Which of 9 crystals that contain cadmium has a longitudinal speed of sound of 5.336 km/s within 0.100 km/s? Candidates calculated in turn with r2SCAN using the unnamed plane-wave code. Known mean atomic mass for all candidates:

| candidate | structure | mean atomic mass (u) |
|---|---|---|
| Cd4SeS3 | P3m1 | 78 |
| Mg2ZnCdO4 | Amm2 | 36 |
| Cd5PbS6 | C2/m | 80 |
| Mg2CdO3 | P2_1/m | 35 |
| Cd4SO3 | Pm-3m | 66 |
| CdAg2PbTeS3 | Cm | 95 |
| Cd2SnO4 | spinel | 58 |
| K4CdAs2 | R-3m | 60 |
| Ga2CdS4 | I-4 | 54 |

Earlier results for crystals that contain cadmium show that a higher mean atomic mass mostly goes with a lower longitudinal speed of sound. This guides the choice of candidates here. Start with Cd4SeS3: 4.011 km/s. This is too low, so the next candidate has a lower mean atomic mass: Cd2SnO4, with 58 u. It gives 5.376 km/s. This crystal fits. No further candidates checked.